Using CHGNet 0.3.0 in the chgnet package, we determine at which pressure the mean nearest-neighbour distance of Si3GeC4 (P3m1) comes to 1.774 Å, within 0.002 Å. For this question, results exist at 0, 5, 10 and 20 GPa only.

Run one is made at 0 GPa. It gives 1.823 Å. The value so far is too high. Since pressure usually brings the atoms closer together, the next setting to try is 10 GPa, which gives 1.797 Å. The last two results, joined by a straight line, reach the target at about 18.8 GPa. Taking the nearest available setting, 20 GPa, gives 1.775 Å. This is close enough to 1.774 Å to stop, after three runs in total.